**Tuning the band gap of WTe2 (P6_3/mmc) by adjusting the biaxial strain in the (0001) plane**

Which biaxial strain in the (0001) plane gives WTe2 (P6_3/mmc) a band gap of 0.60 eV, within 0.01 eV? To find out, we ran LDA calculations in FLEUR MaX-R8.1 at several settings. Structural relaxation had been done separately, with rev-vdW-DF2, prior to the calculations reported here. We were able to run the calculations at -4.5, -3, -1.5 and 0 %, and at no other settings.

We begin at 0 %, which yields 0.77 eV.

With the first run at the extreme setting and its value too high, there is no room to move outward. The search proceeds with -1.5 % and obtains 0.69 eV.

A straight line through the last two runs reaches the target at about -3.2 %. The nearest available setting is -3 %, which gives 0.62 eV.

Going further in the same direction, to -4.5 %, gives 0.55 eV.

Between -4.5 % and -3 % the result passes the target of 0.60 eV, but neither of these neighbouring settings lands within the tolerance. The best available result is 0.62 eV, from -3 %. Linear interpolation places the target at roughly -3.4 %.